What thickness of a film with (10-10) faces gives ThNa2F6 (P-62m) an electron affinity of 0.835 eV, within 0.001 eV? HSE06 calculations in the unnamed plane-wave code provide the answer. These calculations use structures previously relaxed with r2SCAN. The choice is limited to 5.2, 10.4, 15.6 and 20.7 Å, since runs are possible only there.

A first run at 20.7 Å yields 0.833 eV. Too low at the end of the range: the first run leaves only one side to search. Running 15.6 Å next gives 0.835 eV. The result is within the tolerance, and no further run is needed.